Matching a wanted Young's modulus among crystals of space group Pm-3m

There are 13 crystals of space group Pm-3m to choose from. We want one with a Young's modulus of 156.9 GPa, give or take 10.0 GPa. Each candidate is calculated in turn with r2SCAN in VASP. Earlier calculations give the volume per atom of each candidate. The table lists them.

| candidate | volume per atom (Å³) |
|---|---|
| Y3TlP4 | 23.16 |
| Sc3InB | 20.60 |
| Zr4CN3 | 12.31 |
| CaCd3F8 | 13.24 |
| Ge | 19.17 |
| Sc3InN | 17.78 |
| K3SF | 25.27 |
| Zr3VC4 | 12.15 |
| Mg3GaAs | 24.42 |
| K4I3Cl | 41.84 |
| NbO | 12.50 |
| Sc3InN4 | 11.80 |
| Sr3MgO4 | 15.75 |

Earlier results for crystals of space group Pm-3m show a pattern. Those with a larger volume per atom mostly have a lower Young's modulus. This guides the choice of the next candidate.

1. For Zr3VC4, the first candidate, the Young's modulus is 421.7 GPa.
2. The result is above the target. We turn to a crystal with a larger volume per atom: K3SF, at 25.27 Å³. Its result is 41.2 GPa.
3. A linear estimate points to a volume per atom near 21.28 Å³. The nearest remaining candidate is Sc3InB, with 20.60 Å³. Its result is 145.5 GPa.
4. Fitting a straight line to the last two results gives a volume per atom of about 20.09 Å³. So Ge is next, at 19.17 Å³. Its result is 79.7 GPa.
5. The rule of thumb fails for Ge. Its result lies further off. Clearly the volume per atom is not the only factor, so the search goes on. To bring the value up, we need a smaller volume per atom. Sr3MgO4 has 15.75 Å³ and gives 163.6 GPa.

The result is within the tolerance of the target value. This crystal is the answer.